Out of 13 crystals of space group Cmcm, we look for a crystal whose volume per atom comes to 21.36 Å³, allowing 0.80 Å³. Its volume per atom is computed candidate by candidate with PET-OMAD-S in UPET.

We already have the mean atomic mass for all candidates, and it is listed below.

```
candidate  mean atomic mass (u)
InI                         121
SrRuO3                       47
InBr                         97
LiAgS                        49
SrSn                        103
CaBi2                       153
PbSe                        143
InCl                         75
TiAl2                        34
TiSi2                        35
SrZrO3                       45
ZrTiGe                       71
Na2AuP                       68
```

The choice of candidates is guided by what earlier results show for crystals of space group Cmcm, namely that those with a higher mean atomic mass mostly have a larger volume per atom.

Taking InI first, we obtain 34.50 Å³. Because the last value is too high, the next candidate should have a lower mean atomic mass. LiAgS, at 49 u, is chosen and yields 17.82 Å³. A straight line through the last two results puts the target at a mean atomic mass of about 64 u. Of the candidates left, Na2AuP comes nearest, at 68 u, and it gives 21.11 Å³. With that, the search is over, since this crystal matches the target within the tolerance after three runs.